# Tuning the band gap of Ga2O3 (C2/m) by biaxial strain in the (100) plane

The question is: what biaxial strain in the (100) plane brings the band gap of Ga2O3 (C2/m) to 2.10 eV, to within 0.01 eV? The calculations use PBEsol in VASP 6.6.1. The available settings are -2, -1, 0, +1 and +2 %. Values between them cannot be run.

The first setting tried is 0 %, which gives 2.21 eV. The value is above the target. With only one run we cannot tell which way to move, so we try -1 %. The result is 2.26 eV. A straight line through the last two runs reaches the target at about +2.2 %. The nearest available setting is +2 %, and it gives 2.09 eV. This result is within the tolerance, and the search ends after three runs.